# Which biaxial strain in the (0001) plane gives ZnS (wurtzite) the wanted bulk modulus

Using Quantum ESPRESSO with PBEsol, we vary the biaxial strain in the (0001) plane for ZnS (wurtzite) until its bulk modulus comes to 79.12 GPa, within 0.70 GPa. Runs are possible only at 0, +1, +2 and +3 %, so the answer is limited to these settings.

The search begins at +3 %, which gives 65.63 GPa. Run one was made at the edge of the available settings. Its value was too low, which leaves settings on one side only. Setting +2 % comes next and gives 70.37 GPa. The straight line through the last two results meets the target at roughly +0.2 %. Running at the nearest setting, 0 %, gives 79.26 GPa. The result is close enough to 79.12 GPa, and no further runs are needed.

The runs from this report are summarised below in the order they were made.

\begin{tabular}{lr}
\hline
strain (\%) & bulk modulus (GPa) \\
\hline
3 & 65.63 \\
2 & 70.37 \\
0 & 79.26 \\
\hline
\end{tabular}